Using PBEsol in the unnamed plane-wave code, we look for the isotropic strain that brings the band gap of AgInTe2 (chalcopyrite) to 0.26 eV, within 0.01 eV. We can run calculations at -3, -2.25, -1.5, -0.75 and 0 % and at no other settings.

A first calculation at -3 % yields 0.30 eV. The first run used the setting at one end of the range, and its value came out too high. That leaves only the settings on one side, so -2.25 % is tried next. It gives 0.24 eV. No setting meets the tolerance. The target of 0.26 eV lies between the results for -3 % and -2.25 %, which are neighbours among the available settings, but neither is close enough. The nearer of the two is -2.25 %, at 0.24 eV. A straight line between the two results reaches the target at about -2.50 %.